Data on Rb2Se (antifluorite): biaxial strain in the (001) plane and the resulting band gap

Runs with PBE in GPAW 26.7.0 are used to find the biaxial strain in the (001) plane at which Rb2Se (antifluorite) has a band gap of 1.709 eV, to within 0.005 eV. Calculations are available only at the following settings: -1.2, 0, +1.2 and +2.4 %.

The first setting tried is -1.2 %, and the value there is 1.813 eV. The search proceeds to +1.2 % and obtains 1.754 eV. This follows from the first run, made at the edge of the range, having returned too high a value, which left only one side to explore.

A straight line through the last two runs reaches the target at about +3.0 %. The nearest available setting is +2.4 %, which gives 1.712 eV. The result agrees with the target of 1.709 eV within the tolerance, so the search stops here.